Biaxial strain in the (10-10) plane as a control parameter for the volume per atom of LiNbO3 (R3c)

The aim was to identify the biaxial strain in the (10-10) plane at which LiNbO3 (R3c) has a volume per atom of 10.15 Å³, within 0.01 Å³. To this end, LDA calculations were carried out with SIESTA 5.4.2. Only the settings -1.5, -1, -0.5 and 0 % could be sampled in the calculations.

A first run at 0 % gave 10.22 Å³. The value obtained so far was too high. Since stretching a crystal usually gives it more volume, the search moved to −1 %, which gave 10.08 Å³.

The target is reached at about −0.50 % according to a straight line through the last two results. At −0.5 %, the closest available setting, 10.15 Å³ was found. Agreement within the tolerance was thereby reached after three runs, and the search was ended.